**Setting the birefringence of SrTe (rock salt) by biaxial strain in the (111) plane**

The task is to determine the biaxial strain in the (111) plane that brings the birefringence of SrTe (rock salt) to 0.0093 within 0.0010. All runs use PBEsol in VASP. Calculations can be carried out for -3.6, -2.4, -1.2 and 0 % only, and at no other setting.

Run 1 at 0 %: 0.0000. The extreme setting used first gave a value below the target, so the search continues on one side only, with -1.2 %. The result is 0.0066.

The last step went in the right direction but not far enough. The next run is at -2.4 %, further on. It gives 0.0135. The results for the adjacent settings -2.4 % and -1.2 % enclose 0.0093, yet each lies outside the tolerance. The closest result belongs to -1.2 % and amounts to 0.0066. Joining the two results by a straight line gives an estimate of about -1.7 % for the target.